For AgInTe2 (chalcopyrite), we searched for the isotropic strain that brings the band gap to 0.05 eV, allowing a deviation of 0.02 eV, using LDA as implemented in the unnamed code. Runs are available at -3, -2.25, -1.5, -0.75 and 0 % and at no other settings.

The first run, at 0 %, gives 0.00 eV. Because the first run was already at a limit of the range and came out too low, the remaining choices all fall on one side. −1.5 % was next in line and produced 0.15 eV. Following a straight line through the two most recent runs, we expect the target around −0.50 %. At −0.75 %, the nearest available setting, we obtain 0.09 eV. The search ends without a match. Settings −0.75 % and 0 % are neighbours, and their results bracket the target of 0.05 eV without either falling within the tolerance. The closest is −0.75 %, with 0.09 eV. Interpolating linearly between them puts the target at roughly −0.42 %.

The table below lists all of the runs described above, in the order in which they were carried out.

| strain (%) | band gap (eV) |
|---|---|
| 0 | 0.00 |
| −1.5 | 0.15 |
| −0.75 | 0.09 |